For Si3SnO8 (P2/m), the biaxial strain in the (001) plane is sought that brings the strain normal to the plane to 1.3 %, within 0.2 %, using PBEsol calculations in VASP. No setting other than -1.6, -0.8, +0.8 and +1.6 % can be run.

Run one, at -1.6 %: 1.6 %. So far the result is too high. Because a crystal that is stretched in a plane usually gets thinner across it, the search moves to -0.8 %. The result there is 0.8 %. The settings -1.6 % and -0.8 % are neighbours, and the target of 1.3 % falls between their results. Neither is within tolerance. The best available is -1.6 %, with 1.6 %. Interpolation between the two suggests about -1.30 %.